Among 11 crystals that contain lead, the aim is an effective electron mass of 0.160 mₑ (tolerance 0.030 mₑ). Candidates are calculated one by one using GLLB-SC in GPAW 26.7.0. All structures had been relaxed with PBE+D3(BJ) prior to these calculations.

The table lists the minimum direct gap for every candidate, taken from previous calculations.

```
candidate  structure  minimum direct gap (eV)
PbBi4Te7       P-3m1                    0.704
Sr2SnPbF8       P4mm                    5.628
ZnPbSeS         P3m1                    0.635
ZrPbBr2O2       P4mm                    4.454
CdPbSeS         P3m1                    0.538
SnPbI4          P2/m                    3.096
MgPbSeS         P3m1                    0.907
GePbAsP          R3m                    0.915
HgPb2I6         P3m1                    2.289
SnPbO2          P4mm                    2.491
CdPb2I6         P3m1                    3.260
```

Earlier results for crystals that contain lead show that a larger minimum direct gap mostly goes with a larger effective electron mass, which guides the choice of candidates. The first candidate is SnPbO2, with an effective electron mass of 0.300 mₑ. The result exceeds the target. We turn to HgPb2I6, whose minimum direct gap is smaller at 2.289 eV, and obtain 0.848 mₑ. Contrary to the expected trend, HgPb2I6 moves the result away from the target. The minimum direct gap is clearly not the whole story. Since the value lies above the target, we choose ZnPbSeS, a crystal with a smaller minimum direct gap (0.635 eV). It returns 0.145 mₑ. This crystal meets the target of 0.160 mₑ within the tolerance, so the search stops here.